Sought: one of 15 films with (0001) faces with an ionisation energy of 6.3 eV, within 0.2 eV. Candidates are calculated one at a time with PBE in GPAW. The structures used here were relaxed with PBEsol in advance.

Earlier calculations give the band gap for each candidate, as follows.

| candidate | crystal structure | film | band gap (eV) |
|---|---|---|---|
| Si(0001) | P6_3/mmc | 12.6 Å, H-capped | 0.828 |
| TiZnO3(0001) | R-3 | 9.2 Å | 3.208 |
| SiO2(0001) | – | 9 Å, O at the surface | 3.798 |
| Si15Sb2N18(0001) | – | 7 Å, Sb at the surface | 1.533 |
| Al2O3(0001) | R-3c | 6.5 Å | 5.089 |
| Ba3GaN3(0001) | – | 8 Å, Ga at the surface | 0.604 |
| Si3N4(0001) | – | 7 Å, N at the surface | 1.837 |
| C(0001) | P6_3/mmc | 14.6 Å, H-capped | 2.314 |
| GaInO3(0001) | R-3 | 9.4 Å | 1.990 |
| Ge(0001) | P6_3/mmc | 19.7 Å, H-capped | 0.176 |
| Lu2S3(0001) | R-3c | 12.0 Å | 2.229 |
| GeO2(0001) | P3_121 | 5.7 Å | 2.224 |
| K3Sb(0001) | P6_3/mmc | 21.4 Å | 0.494 |
| Si15P2N18(0001) | – | 7 Å, P at the surface | 1.373 |
| SnO2(0001) | P3_221 | 8.3 Å | 1.812 |

For films with (0001) faces, earlier results link a larger band gap to a higher ionisation energy in most cases. The choice follows this rule.

First candidate: Si15Sb2N18(0001). Its ionisation energy comes out as 5.0 eV. The value falls short of the target, so the next candidate has a larger band gap. C(0001), at 2.314 eV, gives 3.1 eV. Against the rule of thumb, C(0001) moved the result away from the target. The band gap does not decide alone. Since the last value falls short of the target, a candidate with a larger band gap is chosen. Al2O3(0001) (5.089 eV) gives 7.0 eV. Too high. Next is a crystal with a smaller band gap: SiO2(0001), at 3.798 eV. It gives 8.4 eV. The rule of thumb fails for SiO2(0001), whose result lies further from the target. The band gap is not the only factor. To lower the result, we choose TiZnO3(0001), whose band gap of 3.208 eV is smaller. The calculation gives 6.4 eV. This meets the target within the tolerance, so the search ends here with this crystal.